### Setting the mean nearest-neighbour distance of Si3Ge (R3m) by adjustment of pressure

At which pressure does the mean nearest-neighbour distance of Si3Ge (R3m) come to 2.3597 Å, within 0.0009 Å? Calculations with PET-OMAD-S, performed in UPET, are used to answer this. Calculations are available only at the following settings: 0, 0.5, 1 and 1.5 GPa.

The starting point is 1.5 GPa. The result there is 2.3483 Å. The value so far is too low. Since pressure usually brings the atoms closer together, the next run uses 0.5 GPa, which gives 2.3572 Å.

From a straight line through the previous two points, the target should be reached at roughly 0.22 GPa. The next run, at 0 GPa, gives 2.3619 Å. The target of 2.3597 Å lies between the results for the neighbouring settings 0 GPa and 0.5 GPa, but neither result is within the tolerance. The closest is 0 GPa, with 2.3619 Å. A straight line between the two results reaches the target at about 0.23 GPa.